This entry tracks a search for the biaxial strain in the (111) plane that brings the density of GdBi (rock salt) to 9.624 g/cm³, within 0.010 g/cm³, using PBEsol calculations in VASP 6.6.1. Calculations are available only at the following settings: -1.6, -0.8, 0, +0.8 and +1.6 %.

At 0 %, the starting point, the result is 9.757 g/cm³.

The value so far is too high. Since stretching a crystal usually lowers its density, the next setting to try is +1.6 %, which gives 9.620 g/cm³.

This is within the tolerance of the target, so the search stops here after two runs.

By interpolation between the runs, the value would equal 9.624 g/cm³ at roughly +1.553 %.